**Screening crystals that contain silicon by bulk modulus**

We look for a crystal among 11 crystals that contain silicon with a bulk modulus of 162.7 GPa. A deviation of up to 4.0 GPa is accepted. Each candidate is calculated separately with UPET at the PET-OMat-S level. Earlier calculations cover the formation energy of each candidate. The values are collected in this table.

| candidate | structure | formation energy (eV/atom) |
|---|---|---|
| Ni2PdRuSi2Ge2 | Pm | -0.39 |
| Mg4SiGe3 | Amm2 | 0.00 |
| V2SiGe3 | Amm2 | -0.15 |
| V3Co4NiSi4 | Pm | -0.52 |
| CoNiIrRuSi8 | P2/m | -0.40 |
| Zr2Ti2Si5Ge3 | C2 | -0.48 |
| ZrHf3Si6Ge2 | C2 | -0.48 |
| Nb2VMoSi8 | P4/mmm | -0.43 |
| Si4Ge6SnPb | Cm | 0.10 |
| ZrTaCoSi2 | I-4m2 | -0.48 |
| ScCdSi | P-6m2 | -0.25 |

For crystals that contain silicon, earlier results link formation energy and bulk modulus. As the formation energy rises, the bulk modulus usually falls. The choice follows that link.

The first candidate is Si4Ge6SnPb. Its bulk modulus comes out as 58.4 GPa. The value falls short. Ni2PdRuSi2Ge2 has a lower formation energy, namely -0.39 eV/atom. We calculate it and get 152.4 GPa. A linear estimate from the last two points suggests a formation energy near -0.44 eV/atom. The closest remaining crystal is Nb2VMoSi8, at -0.43 eV/atom. The result is 170.0 GPa. A straight line through the last two points hits the target near a formation energy of -0.41 eV/atom. The best remaining match is CoNiIrRuSi8, at -0.40 eV/atom. Its result is 159.7 GPa. This crystal matches the target within the tolerance. The search is done.